The bulk modulus of SiC (zinc blende) is to be brought to 207 GPa, within 2 GPa, by adjusting the share of Si replaced by Ge. All runs use PBEsol in VASP. Only the settings 0, 25, 50, 75 and 100 % are accessible to the calculations.

At 50 %, the initial calculation yields 204 GPa. The first value lies below the target. To determine which way to proceed, a second calculation is made at 0 %, giving 221 GPa. With the target bracketed by 0 % and 50 %, a setting in between, 25 %, is chosen. The result is 212 GPa. Although the target of 207 GPa lies between the results for the neighbouring settings 25 % and 50 %, neither is within the tolerance. The closest result belongs to 50 %, namely 204 GPa. By linear interpolation, the target would be reached at approximately 41 %.